The task is to find the pressure at which the elastic constant C11 of GaP (zinc blende) reaches 151.1 GPa, within 2.0 GPa. Calculations with PBEsol in VASP answer it. Settings are fixed in advance. They are 0, 2, 4 and 8 GPa, and runs are possible at these only.

The opening run uses 0 GPa. It yields 135.5 GPa. Run one sat at the edge of the available settings. It came out too low. The remaining candidates all lie on one side. Next is 2 GPa. Its value is 144.3 GPa. The last two runs define a straight line. It meets the target near 3.5 GPa. The run is made at 4 GPa, the nearest setting, and gives 152.3 GPa. The target is met. The search ends here, after three runs.